### Screening crystals of space group P3m1 that contain oxygen for a target elastic constant C11

Using SevenNet-l3i5 in SevenNet 0.13.0, we look for a crystal with an elastic constant C11 of 145.34 GPa, within 3.00 GPa, among 10 crystals of space group P3m1 that contain oxygen. The candidates are calculated one by one. Earlier calculations give the formation energy of each candidate, listed in the table below.

```
candidate   formation energy (eV/atom)
Tl2CO                           0.5432
LaYSc2O6                       -3.3782
La5YO9                         -3.4331
Zn5CuO6                        -1.2508
LaScO3                         -3.3398
Mg3Zn2CdO6                     -1.9422
Cd4SiGeO8                      -1.5387
LaY2ScO6                       -3.3981
MgZn2CdO4                      -1.5937
ZnHgO2                         -0.7436
```

Earlier results tell us something useful here: among crystals of space group P3m1 that contain oxygen, the elastic constant C11 is mostly lower when the formation energy is higher. The choice of candidates follows this trend. Starting with Zn5CuO6, we get an elastic constant C11 of 177.56 GPa. The result is above the target. We therefore pick a crystal with a higher formation energy, Tl2CO (0.5432 eV/atom), and get 109.68 GPa. A straight line through the last two results puts the target at a formation energy of about -0.3993 eV/atom. Of the remaining candidates, ZnHgO2 (-0.7436 eV/atom) comes nearest, and it gives 114.11 GPa. The search ends here without a hit. The rule that guided it, combined with what we computed, points to a formation energy somewhere from -1.2508 eV/atom to -0.7436 eV/atom. There is no untried candidate in that interval, so we stop. For the record, the closest result was the one for ZnHgO2, at 114.11 GPa.